Among 9 crystals that contain boron, a crystal with a density of 3.45 g/cm³, within 0.20 g/cm³, is sought. Each candidate is calculated in turn with MACE-MPA-0 using MACE. Each candidate is listed below with its mean atomic mass, which is already known.

| candidate | structure | mean atomic mass (u) |
|---|---|---|
| ScVB4 | Pmmm | 23.2 |
| Fe3CoB4 | Pmn2_1 | 33.7 |
| Al5BAs6 | P3m1 | 49.6 |
| Nb2BAs | P6_3/mmc | 67.9 |
| AlB2N3 | Imm2 | 15.1 |
| Al3B3AsP5 | Pmm2 | 28.6 |
| AlB3P4 | P-43m | 22.9 |
| Sc2PbB2O7 | R32 | 35.9 |
| CoAuB2 | Amm2 | 69.4 |

In earlier results for crystals that contain boron, the density is mostly higher when the mean atomic mass is higher. This relation is used to select the next candidate.

1. For Nb2BAs, the first candidate, the density comes out as 7.61 g/cm³.
2. This is above the target, so the next candidate has a lower mean atomic mass: Sc2PbB2O7, with a mean atomic mass of 35.9 u. It gives 3.47 g/cm³.

The search ends here, since this crystal meets the target within the tolerance.